**Finding the biaxial strain in its plane that gives Bi2S3 (single layer) a chosen film height**

Which biaxial strain in its plane gives Bi2S3 (single layer) a film height of 6.32 Å? A deviation of up to 0.02 Å is accepted. The film height is calculated with SevenNet-0 in SevenNet 0.13.0. The available settings are 0, +1.2, +2.4 and +3.6 %. No others can be computed.

The first run, at 0 %, gives 6.55 Å. The value from the first run is too high. That run used an extreme setting, so every remaining setting lies on one side. We try +1.2 % next and get 6.44 Å. By a linear estimate, the target lies at about +2.5 %. The closest available setting is +2.4 %, and it gives 6.33 Å. That is within the tolerance, so no further run is needed. Total: three runs.

The runs, in the order they were carried out, are collected here.

```json
[
  {"strain (%)": 0, "height (Å)": 6.55},
  {"strain (%)": 1.2, "height (Å)": 6.44},
  {"strain (%)": 2.4, "height (Å)": 6.33}
]
```